I search for the biaxial strain in the (0001) plane at which the volume per atom of GaN (wurtzite) comes to 11.37 Å³, accepting a deviation of 0.03 Å³. Each run is a PBEsol calculation in VASP 6.6.1. I can only carry out calculations at -1.6, -0.8, 0, +0.8 and +1.6 % and at no other setting.

At +0.8 % I obtain 11.50 Å³. So far the value is too high. From physics, stretching a crystal usually gives it more volume. I therefore continue with 0 %, and the result is 11.36 Å³. That is close enough to the target of 11.37 Å³, and I stop.